# Finding the right pressure for the volume per atom of LiBi (P4/mmm)

At what pressure does the volume per atom of LiBi (P4/mmm) reach 21.930 Å³, within 0.100 Å³? Calculations with PBEsol in VASP answer the question. The calculations could be run only at 0, 1, 2 and 4 GPa.

The first run, at 0 GPa, gives 22.985 Å³. The value stands too high at this point. Because pressure lowers the volume per atom, the right move is clear. The search goes to 2 GPa. There it finds 21.896 Å³.

It lies within the tolerance of the target. No further run is needed. Between the runs, an interpolation puts exactly 21.930 Å³ at about 1.94 GPa.